The task is to find the share of Cl replaced by Br that brings the lattice parameter c of ZrCl4 (P2/c) to 6.35 Å, within 0.02 Å, using PBE+D3(BJ) in GPAW 26.7.0. Here the choice is fixed in advance: a run is possible at 0, 37.5, 50, 75 and 100 % and at no other setting.

Our first run is at 75 %, and it returns 6.45 Å.

Higher than we want. A single run can't show the direction, so we take 50 % next and get 6.34 Å.

That is within the tolerance, so we stop.

An interpolation between the runs gives about 52.3 % as the setting for exactly 6.35 Å.